## Search for a chosen shear modulus among crystals of space group I-4m2

Which of 11 crystals of space group I-4m2 has a shear modulus of 42.62 GPa, within 2.00 GPa? The shear modulus is calculated for one candidate at a time, with MACE-MPA-0 in MACE.

The table lists the candidates with their volume per atom. The values come from earlier calculations.

```
candidate   volume per atom (Å³)
Cd5TeSe4                    31.5
Pd3Pt3Sb2                   17.0
Si5GeC4                     12.2
Ga2CuPS2                    19.9
Al3AsP2                     21.5
LaTaGe2O8                   13.0
Cu2PtRh                     13.5
CaZn2O3                     14.1
TaInSi2O8                   11.0
Ga3As2P                     22.7
Al5SbAs2P2                  23.3
```

For crystals of space group I-4m2, earlier results link a larger volume per atom with a lower shear modulus in most cases. The choice of the next candidate followed this rule. The search starts with TaInSi2O8. The result is 80.01 GPa. The value is too high. The search moves to a larger volume per atom. Al3AsP2, with 21.5 Å³, gives 42.05 GPa. This crystal is the one sought. The search needed two runs in total.